12 crystals of space group Pmm2 are candidates. Target density of states near the Fermi level: 0.16 states/eV per atom, within 0.01 states/eV per atom. Each is calculated in turn with MS2 in VASP. Candidates and their known mean atomic mass:

| candidate | mean atomic mass (u) |
|---|---|
| Nb2W2Si3Ge | 88.8 |
| Al2B2PN3 | 18.6 |
| NbWSiGe | 94.4 |
| ZrTaSiGe | 93.2 |
| ScHf2Nb | 123.7 |
| ZrHClO | 35.9 |
| Ti2TaMoSi4 | 60.6 |
| ZrSiC2 | 35.8 |
| GaInSbN | 80.1 |
| Al2In2PN3 | 44.6 |
| Ti2W2Si3Ge | 77.5 |
| TaSiC2 | 58.3 |

The choice is guided by earlier results for crystals of space group Pmm2: where the mean atomic mass is higher, the density of states near the Fermi level is mostly higher. Run 1 is GaInSbN, with density of states near the Fermi level at 0.28 states/eV per atom. This is too high, so a crystal with a lower mean atomic mass is taken next: Ti2TaMoSi4, whose mean atomic mass is 60.6 u. It gives 0.41 states/eV per atom. Contrary to the guide, Ti2TaMoSi4 is further off. Mean atomic mass alone does not set the result. Continuing. To bring the result down, Al2B2PN3 was tried, having a lower mean atomic mass of 18.6 u. It gives 0.16 states/eV per atom. That meets the target. The search ends with this crystal after three runs.